This brief seeks the thickness of a hydrogen-capped film with (001) faces that brings the ionisation energy of Si (diamond) to 5.569 eV within 0.040 eV, using PBEsol in Quantum ESPRESSO 7.5. Calculations are restricted to 4.1, 9.5, 14.9 and 20.4 Å, with no values in between.

The search starts at 20.4 Å, which gives 4.778 eV. The first run used a setting at one end of the available range, and its value was too low. Only settings on one side therefore remain, and the next is 14.9 Å, which gives 4.869 eV. The last step helped but did not reach the target. The next run, at 9.5 Å, gives 5.056 eV. Not yet far enough, so the search continues to 4.1 Å, which gives 5.582 eV. That meets the target of 5.569 eV within the tolerance, and the search stops after four runs.